Finding a crystal with a given maximum atomic spin moment among crystals of space group Im-3m that contain cobalt

Using GPAW with PBE, we calculate the maximum atomic spin moment of 8 crystals of space group Im-3m that contain cobalt one at a time, until one reaches 2.62 μB within 0.10 μB.

Earlier calculations give the mean nearest-neighbour distance of each candidate, listed below.

| candidate | mean nearest-neighbour distance (Å) |
|---|---|
| TiAl3Co4 | 2.5007 |
| Fe5Co3 | 2.4704 |
| Fe4Co3Ni | 2.4689 |
| CoW7 | 2.7264 |
| CoRu7 | 2.6246 |
| HfAl3Co4 | 2.5532 |
| Fe7Co | 2.4682 |
| Al3FeCo4 | 2.4721 |

The choice is guided by earlier results for crystals of space group Im-3m that contain cobalt: where the mean nearest-neighbour distance is larger, the maximum atomic spin moment is mostly smaller.

The first candidate is Fe5Co3, with a maximum atomic spin moment of 2.73 μB. Too high. Moving to a larger mean nearest-neighbour distance, we try Al3FeCo4 (2.4721 Å) and get 2.65 μB. This crystal is the one sought, so the search ends after two runs.